Runs with PET-MAD-S 1.6 in UPET 0.3.1 are used to locate the biaxial strain in the (110) plane at which the volume per atom of AlP (zinc blende) equals 20.56 Å³, within 0.05 Å³. Runs can be set up at -1.2, 0, +1.2 and +2.4 %. Intermediate settings are not possible.

Run 1, at +2.4 %, gives 21.26 Å³.

With the value too high, 0 % is taken next, since stretching a crystal usually gives it more volume. Obtained: 20.53 Å³.

The target was 20.56 Å³, and this result is within tolerance. Done.